At which pressure does the mean nearest-neighbour distance of Fe4Co3Rh (P4/mmm) reach 2.485 Å, within 0.002 Å? We answer this with calculations using MACE-MPA-0 in MACE 0.3.16. The runs are limited to 0, 3, 6 and 9 GPa.

We begin with 0 GPa. This gives 2.498 Å. The result so far is too high. We know that pressure usually brings the atoms closer together. So the next run uses 6 GPa. It gives 2.475 Å.

By a straight line through the last two points, the target lies at about 3.4 GPa. We run at 3 GPa, the nearest setting. This gives 2.486 Å. The tolerance is met. The search took three runs in total.